The question is at which share of Co replaced by Zn the formation energy of HfGaCo (P-62m) reaches −0.358 eV/atom, within 0.010 eV/atom. Calculations with PET-OMat-S in UPET 0.3.1 answer it. Only the settings 0, 33.3, 66.7 and 100 % are available for runs.

A first calculation at 0 % yields −0.554 eV/atom. The first setting tried was the outermost one available. The value it produced was too low. Only one direction is left open. The next run uses 33.3 % and returns −0.494 eV/atom. The last step fell short. Going on to 66.7 % gives −0.362 eV/atom. This is close enough to the target. No further runs are needed.